Finding the biaxial strain in the (010) plane that gives Al2GaInO6 (Cm) a chosen minimum direct gap

Using HSE06 in the unnamed code, we search for the biaxial strain in the (010) plane at which the minimum direct gap of Al2GaInO6 (Cm) comes to 4.087 eV, allowing a deviation of 0.010 eV. We take the crystal structures from relaxations carried out beforehand with r2SCAN. Our calculations admit no settings other than -0.8, 0, +0.8 and +1.6 %.

We start the search at 0 %, which gives 4.229 eV. The value exceeds the target, and one point alone gives no direction. We therefore run at +1.6 % and find 4.083 eV. The result is close enough to the target of 4.087 eV, so no further run is needed. Interpolating between the runs, we expect exactly 4.087 eV at about +1.556 %.